# Which of the films that contain aluminium has the ionisation energy we are after

The question was which of 15 films that contain aluminium has an ionisation energy of 6.50 eV, within 0.09 eV. I calculated the ionisation energy one candidate at a time with PBE in VASP. For each candidate, the band gap is known from previous calculations:

```json
[
  {"candidate": "ScAlGaN3(010)", "crystal structure": "C2/c", "film": "9.3 Å", "band gap (eV)": 1.5},
  {"candidate": "AlGa2N3(010)", "crystal structure": "Imm2", "film": "4.8 Å", "band gap (eV)": 1.2},
  {"candidate": "AlBiO3(11-20)", "crystal structure": "R3c", "film": "8.1 Å", "band gap (eV)": 2.9},
  {"candidate": "AlGaSbAs(11-20)", "crystal structure": "R3m", "film": "8.4 Å", "band gap (eV)": 0.9},
  {"candidate": "Al2PN(11-20)", "crystal structure": "P3m1", "film": "5.2 Å", "band gap (eV)": 1.4},
  {"candidate": "Al3Ga2As3P2(100)", "crystal structure": "Imm2", "film": "8.0 Å", "band gap (eV)": 1.2},
  {"candidate": "Al3InSb2P2(010)", "crystal structure": "Cm", "film": "4.2 Å", "band gap (eV)": 1.7},
  {"candidate": "AlGaS3(001)", "crystal structure": "C2/m", "film": "6.9 Å", "band gap (eV)": 1.9},
  {"candidate": "LuAlO3(11-20)", "crystal structure": "R3c", "film": "10.5 Å", "band gap (eV)": 3.7},
  {"candidate": "MgAl2C2(10-11)", "crystal structure": "P-3m1", "film": "10.5 Å", "band gap (eV)": 1.6},
  {"candidate": "AlGa2As3(11-20)", "crystal structure": "P3m1", "film": "4.1 Å", "band gap (eV)": 1.7},
  {"candidate": "AlInO3(010)", "crystal structure": "Cc", "film": "12.3 Å", "band gap (eV)": 2.1},
  {"candidate": "GaAlN2(11-20)", "crystal structure": "R-3m", "film": "8.9 Å", "band gap (eV)": 0.4},
  {"candidate": "Al2GaAs3(010)", "crystal structure": "Imm2", "film": "18.3 Å", "band gap (eV)": 1.0},
  {"candidate": "AlN(11-20)", "crystal structure": "wurtzite", "film": "4.7 Å", "band gap (eV)": 2.0}
]
```

For films that contain aluminium, previous results suggest that the band gap and the ionisation energy mostly rise together. Candidates with a larger band gap should therefore have a higher ionisation energy, and I chose on that basis. First up was Al3InSb2P2(010), with a result of 5.39 eV. Too low, so I picked AlInO3(010), whose band gap of 2.1 eV is larger. Its result was 6.50 eV. Since this is within the tolerance, this crystal is the answer, found after two runs.